Finding a target refractive index among crystals that contain aluminium

This part of the data set asks which of 14 crystals that contain aluminium has a refractive index of 2.421, within 0.050. The refractive index is calculated for one candidate at a time with PBEsol in VASP 6.6.1.

Previous calculations provide the band gap of each candidate. They are summarised in the table below.

| candidate | structure | band gap (eV) |
|---|---|---|
| Zn2AlPN4 | I-4 | 2.970 |
| AlTlF4 | P4/mmm | 4.151 |
| YScAl2O6 | Imm2 | 3.832 |
| Sr2NbAlO6 | Fm-3m | 3.030 |
| ZnAlAsSe | R3m | 1.327 |
| Al2O3 | C2/c | 4.578 |
| YAl2Ga2InN6 | C2 | 1.435 |
| Sr2TaAlO6 | Fm-3m | 3.586 |
| Al5AsP4 | I-4 | 1.411 |
| Al3In2BN6 | P1 | 2.261 |
| Al4InN5 | R-3m | 2.854 |
| Na2AlGaO4 | P-3m1 | 1.348 |
| LaAlO3 | P6_3/mmc | 3.374 |
| GaAlN2 | P4/mmm | 1.038 |

Within crystals that contain aluminium, previous results show an opposite trend between the two properties: as the band gap increases, the refractive index mostly decreases. The next candidate is chosen with this in mind. First, GaAlN2 is calculated. Its refractive index is 2.549. The last result is too high, so a crystal with a larger band gap is next: YAl2Ga2InN6, whose band gap is 1.435 eV. It gives 2.499. By a linear estimate from the last two results, the target corresponds to a band gap near 2.054 eV. The closest remaining candidate is Al3In2BN6 (2.261 eV), which yields 2.415. It matches the target of 2.421, so the search ends here.